For BiIO (P4/nmm), the biaxial strain in the (001) plane required to bring the maximum zone-centre phonon frequency without LO shift to 420.86 cm⁻¹, within 1.00 cm⁻¹, was established by a series of PBE+D3(BJ) calculations with VASP. The available settings are restricted to -0.8, 0, +0.8 and +1.6 %.

At 0 %, a value of 428.71 cm⁻¹ was obtained. The value was too high. To establish the direction of the change, a further run was carried out at +1.6 %, which gave 414.47 cm⁻¹. A linear estimate based on the last two results places the target near +0.88 %. The closest available setting is +0.8 %, at which 421.06 cm⁻¹ was obtained. With this value, the target is reproduced within the tolerance, and the search was terminated.